Using LAMMPS with MEAM, I determine which of 11 crystals that contain carbon has a mean nearest-neighbour distance of 1.8114 Å, to within 0.0200 Å, by calculating one candidate after another. The candidates and their known mean atomic masses:

| candidate | mean atomic mass (u) |
|---|---|
| Si5C (P3m1) | 25.41 |
| SiC (Cm) | 20.05 |
| SiC (Pmm2) | 20.05 |
| Si3C (P-4m2) | 24.07 |
| Si7C5 (P3m1) | 21.39 |
| Si4C (C2/m) | 24.87 |
| Si2C (C2/m) | 22.73 |
| Si3C (Pmn2_1) | 24.07 |
| TiC (rock salt) | 29.94 |
| Nb4C3 (R-3m) | 58.24 |
| SiC (Iba2) | 20.05 |

Earlier results for crystals that contain carbon show that those with a higher mean atomic mass mostly have a larger mean nearest-neighbour distance. I use this to guide the choice of the next candidate.

1. The first candidate is Nb4C3, which gives 2.2805 Å.
2. Too high. The next candidate has a lower mean atomic mass: TiC (29.94 u). The result is 2.2100 Å.
3. With the result above the target, I go to a lower mean atomic mass and calculate SiC (Pmm2) (20.05 u). It gives 1.7995 Å.

That matches the target of 1.8114 Å within the tolerance, and I stop after three runs.